Finding the biaxial strain in the (111) plane that gives LiH (rock salt) a chosen volume per atom

Using VASP with PBEsol, we search for the biaxial strain in the (111) plane at which the volume per atom of LiH (rock salt) equals 7.557 Å³ within 0.020 Å³. Calculations can only be run at the following settings: -3, -2, -1 and 0 %.

Starting at -1 %, we obtain 7.690 Å³. Our value is too high. It is known that stretching a crystal usually gives it more volume, so the search continues with -3 %. This gives 7.397 Å³. From a straight line through the two most recent points, the target lies near -1.9 %. At -2 %, the nearest available setting, the result is 7.543 Å³. This is within the tolerance, so the search stops here.